## Identification of a crystal with a prescribed band gap among crystals that contain aluminium

Which of 8 crystals that contain aluminium has a band gap of 2.73 eV, to within 0.10 eV, is determined by calculating one candidate after another with PBEsol in the unnamed plane-wave code. The table below summarizes the mean atomic mass of each candidate, which does not need to be calculated.

```
candidate           mean atomic mass (u)
Ti3Al (Fm-3m)                      42.65
AlSb (zinc blende)                 74.37
Al4C3 (R-3m)                       20.57
Ti2AlC (P6_3/mmc)                  33.68
Zr5Al4 (P6_3/mcm)                  62.67
YAl3 (R-3m)                        42.46
CdAl2O4 (spinel)                   32.91
LiAlO2 (R-3m)                      16.48
```

Among crystals that contain aluminium, earlier results indicate that the band gap is mostly smaller where the mean atomic mass is higher. This trend was used in selecting candidates.

For Zr5Al4, the first candidate, the band gap is calculated to be 0.00 eV. This result is too low, so a crystal with a lower mean atomic mass is taken next: YAl3, with a mean atomic mass of 42.46 u. It gives 0.00 eV. With the result below the target, LiAlO2 is selected next for its lower mean atomic mass of 16.48 u. This yields 6.38 eV. Based on a straight line through the last two values, the target lies at a mean atomic mass of approximately 31.34 u. The closest candidate not yet calculated is CdAl2O4, at 32.91 u, and its result is 2.75 eV. The target is met by CdAl2O4, which gives 2.75 eV. In total, four runs were required.